A target band gap among crystals that contain tellurium

The aim is to find, among 11 crystals that contain tellurium, a crystal whose band gap is 2.165 eV within 0.030 eV. We calculate one candidate after another, using PBE in GPAW. Before starting, we gather the formation energies of the candidates from earlier calculations, as shown in the table below.

```
candidate       structure  formation energy (eV/atom)
Bi2Sb2Te3Se3           Pm                     -0.2409
ZrGeTe4            Cmc2_1                     -0.5277
Pb3Te2Se            P-6m2                     -0.4020
Hg4TeSe3             P3m1                     -0.2206
Cd6Te5Se             P31m                     -0.4824
Ca2HfTeO6            C2/m                     -2.4991
ZrSn3TeS7             R3m                     -0.5853
HgZnTe2            P6_3mc                     -0.3073
Cd6Te5S                Cm                     -0.4739
TiTe          zinc blende                     -0.1564
LiMn2Te4           spinel                     -0.3357
```

Among crystals that contain tellurium, a higher formation energy has mostly gone together with a smaller band gap in earlier results. This helps us decide which candidate to try. LiMn2Te4 goes first, with a band gap of 0.000 eV. That is too low, so next comes a crystal with a lower formation energy: Ca2HfTeO6, whose formation energy is -2.4991 eV/atom. It gives 2.157 eV. The value agrees with the target within the tolerance, and the search is complete after two runs.